Finding the share of Te replaced by S that gives BeTe (zinc blende) a target density

We look for the share of Te replaced by S at which BeTe (zinc blende) has a density of 5.01 g/cm³, within 0.10 g/cm³, using rSCAN calculations in GPAW. Calculations are available only at the following settings: 0, 25, 50, 75 and 100 %.

The first run, at 75 %, gives 3.30 g/cm³. The result falls short of the target. A second run at 50 %, needed to find the direction, yields 4.03 g/cm³.

The linear estimate from the last two runs is about 16 %. We take 25 %, the nearest setting available, and obtain 4.59 g/cm³. The last two runs, joined by a straight line, point to about 6 %. The run at 0 %, the nearest setting, gives 5.02 g/cm³. That falls within the tolerance, which ends the search. It took four runs in total.